The aim here is to find the biaxial strain in the (0001) plane at which PtO2 (CdI2 type) has a static permittivity of 11.90, within 0.10, using PBE+D3(BJ) calculations in VASP 6.6.1. The workflow supports runs at the following settings only: 0, +1.2, +2.4 and +3.6 %.

At +1.2 %, the initial run yields 11.17.

The value is below the target. With only one point, the direction is not yet known, so the next run is at +3.6 %, giving 12.78.

A linear estimate from the last two results puts the target at roughly +2.3 %, so the next run is at +2.4 %. It gives 11.88.

This meets the target of 11.90 within the tolerance, which concludes the search.